We want the pressure that brings the volume per atom of TaVCo6 (P-6m2) to 10.760 Å³, to within 0.020 Å³. Calculations with r2SCAN in GPAW 26.7.0 are used to find it. The workflow can run calculations only at 0, 4, 8 and 12 GPa.

At 8 GPa, the first calculation gives 10.900 Å³. So far the result is too high, and pressure lowers the volume per atom. The search therefore moves to 12 GPa, on the side that corrects this, and obtains 10.762 Å³. Since this is close enough to 10.760 Å³, within the tolerance, no further runs are needed. The search took two runs in total.